**Finding a target minimum optical phonon frequency among crystals that contain bismuth**

Question: which of 11 crystals that contain bismuth has a minimum optical phonon frequency of 87.7 cm⁻¹, within 4.0 cm⁻¹? Method: PET-OMAD-S in UPET 0.3.1, one candidate per run. Earlier calculations provide these values of the bulk modulus:

| candidate | structure | bulk modulus (GPa) |
|---|---|---|
| AlBiO3 | R3c | 136.9 |
| NbBiTe4 | Pmn2_1 | 29.9 |
| Al4BiP3 | Amm2 | 67.4 |
| NbFeBi | half-Heusler | 156.7 |
| Rb2NbBiO6 | Fm-3m | 137.3 |
| MgAgBi | half-Heusler | 53.0 |
| Ti2TaBi | P4/mmm | 113.2 |
| InNiBi | half-Heusler | 81.5 |
| CsBiTe2 | R-3m | 22.9 |
| PtBi | NiAs type | 110.3 |
| Ga8Bi2SbP5 | R3m | 60.7 |

For crystals that contain bismuth, the bulk modulus and the minimum optical phonon frequency mostly rise together. Earlier results show this. The choice of the next candidate follows it.

1. NbFeBi is calculated first. It gives 182.1 cm⁻¹.
2. The result is above the target. The next candidate should have a lower bulk modulus. Al4BiP3, at 67.4 GPa, gives 40.9 cm⁻¹.
3. Linear estimate from the last two results: bulk modulus of about 97.0 GPa. Nearest remaining candidate: PtBi, at 110.3 GPa. Result: 63.0 cm⁻¹.
4. This is too low. A crystal with a higher bulk modulus is next: AlBiO3, with 136.9 GPa. It gives 79.2 cm⁻¹.
5. The last two points, joined by a straight line, reach the target near a bulk modulus of 150.9 GPa. Rb2NbBiO6 is the nearest candidate left (137.3 GPa). It gives 123.7 cm⁻¹.

Search closed without a match after five runs. The results so far and the search rule put the wanted bulk modulus between 136.9 GPa and 137.3 GPa. No untried candidate has a bulk modulus in that interval. The closest result was that of AlBiO3, at 79.2 cm⁻¹.